We sought the biaxial strain in the (0001) plane at which Ge7Sn (P3m1) had a volume per atom of 26.202 Å³, within 0.070 Å³, and answered the question with GFN1-xTB in tblite. Only the settings -1.5, 0, +1.5 and +3 % were open to calculation.

Starting at 0 %, the calculation gave 25.263 Å³. So far the result had been too low. It is known that stretching a crystal usually gives it more volume. The search therefore moved to +3 %, and this gave 26.242 Å³. The result at +3 %, 26.242 Å³, was close enough to 26.202 Å³, and the search stopped there.